The question was which of 12 crystals that contain zinc would give a phonon-limited hole mobility at 300 K of 425 cm²/(V s), with a tolerance of 7 cm²/(V s). Candidates were calculated one after the other with r2SCAN in VASP 6.6.1. Mobilities combine HSE06 bands (VASP) with GGA electron–phonon couplings (Quantum ESPRESSO). Before the search began, we collected the band gap of each candidate from earlier calculations, as shown in the table.

```
candidate,structure,band gap (eV)
LiZnSb,half-Heusler,1.22
MgZnSe2,R3m,2.24
ZrZnN2,P3m1,2.48
LiZnP,half-Heusler,1.58
HfZnN2,P3m1,2.70
ZnS,zinc blende,2.71
ZnBeS2,I-42d,3.58
Zn2BeSeS2,I-4m2,2.97
LiZnAs,half-Heusler,1.23
Zn2CdSeS2,I-4m2,1.82
MgZn2SeS2,I-4m2,2.60
ZnTe,zinc blende,1.79
```

Previous results for crystals that contain zinc pointed to a lower phonon-limited hole mobility at 300 K in those with a larger band gap, and this served as the guide for the search. The first candidate was ZrZnN2, whose phonon-limited hole mobility at 300 K came out at 109 cm²/(V s). With the result too low, we chose LiZnSb, whose band gap of 1.22 eV was smaller. Its calculation gave 423 cm²/(V s). This was the crystal we had been looking for, and the search ended there.